## HfTiSi2Ge2 (F222): surface energy against thickness of a film with (110) faces

The thickness of a film with (110) faces giving HfTiSi2Ge2 (F222) a surface energy of 1.84 J/m² (within 0.02 J/m²) is sought. Each run uses PBE in the unnamed plane-wave code. Runs are available only at 4.4, 6.5, 8.7 and 10.9 Å.

Initial setting 8.7 Å, result 1.79 J/m². To see which way to go from a value that is too low, run at 6.5 Å. It gives 1.50 J/m². Wrong way. Try 10.9 Å: 1.84 J/m². This is within the tolerance around the target of 1.84 J/m², so the search ends here after three runs.